Using PBE+D3(BJ) in GPAW, we calculate the Young's modulus of 12 crystals of two elements one by one until a value of 397.00 GPa, within 10.00 GPa, is found. As a starting point, earlier calculations supply the mean nearest-neighbour distance of each candidate, summarised below.

| candidate | mean nearest-neighbour distance (Å) |
|---|---|
| MoS2 (P6_3/mmc) | 2.40 |
| InTe (P6_3/mmc) | 2.81 |
| WO2 (rutile) | 1.97 |
| SnS2 (I-42d) | 2.42 |
| ZnSe2 (Pa-3) | 2.46 |
| In2S3 (R-3m) | 2.58 |
| BiTe (P-3m1) | 3.10 |
| CdI2 (R-3m) | 3.00 |
| GaSe (P-6m2) | 2.47 |
| BN (wurtzite) | 1.56 |
| GeS2 (Pa-3) | 2.44 |
| InSe (P6_3/mmc) | 2.65 |

To guide the choice, we rely on earlier results for crystals of two elements: in these, a larger mean nearest-neighbour distance is mostly found together with a lower Young's modulus.

Starting with In2S3, we obtain a Young's modulus of 58.80 GPa.

The result lies below the target, and we therefore turn to a crystal with a smaller mean nearest-neighbour distance: WO2, whose mean nearest-neighbour distance is 1.97 Å. It gives 392.38 GPa.

Since the result falls within the tolerance, the search ends with this crystal.